Calculations with PBE+D3(BJ) in GPAW search 11 crystals that contain nitrogen for a band gap of 2.02 eV, within 0.10 eV. One candidate is calculated at a time. All structures were first relaxed with PBEsol. The values were then calculated on these structures. Each candidate's mean atomic mass is known beforehand, as listed below.

| candidate | mean atomic mass (u) |
|---|---|
| Ca2NF (P-3m1) | 28 |
| SiGe5N8 (F-43m) | 36 |
| AlGaSbN (Pmm2) | 58 |
| Ge2SiN4 (Cc) | 33 |
| ZnGeN2 (Pna2_1) | 42 |
| Si2GeN4 (P2_1/m) | 26 |
| Si5GeN8 (Pm) | 23 |
| Cd2SiGeN4 (P2_1) | 48 |
| AgNO3 (R-3c) | 34 |
| InAlN2 (P3m1) | 42 |
| AlGa5As3P2N (Pm) | 56 |

Among crystals that contain nitrogen, a higher mean atomic mass mostly goes with a smaller band gap, according to earlier results. The search made use of this.

The search begins with Si2GeN4, which gives 3.73 eV. The result is too high. The next crystal, ZnGeN2, has a higher mean atomic mass of 42 u. It yields 1.91 eV. This falls short of the target. SiGe5N8 is chosen next, since its mean atomic mass of 36 u is lower. The result is 2.02 eV. This crystal is therefore the one sought.